# Lattice parameter a of Ca2SiO4 (I4/mmm) as a function of pressure

Using r2SCAN in VASP, I searched for the pressure at which Ca2SiO4 (I4/mmm) has a lattice parameter a of 3.470 Å, within 0.005 Å. Calculations are possible at 0, 4, 8 and 16 GPa only, and at no other setting.

The first run, at 0 GPa, gives 3.570 Å. The current value is too high. From physics, pressure usually shortens the lattice parameters. The next setting is therefore 8 GPa, and there the value is 3.517 Å.

A straight line through the last two runs reaches the target at about 15.1 GPa. The nearest setting available is 16 GPa, which gives 3.473 Å. I accepted this value, since it lies within the tolerance, and made no further runs.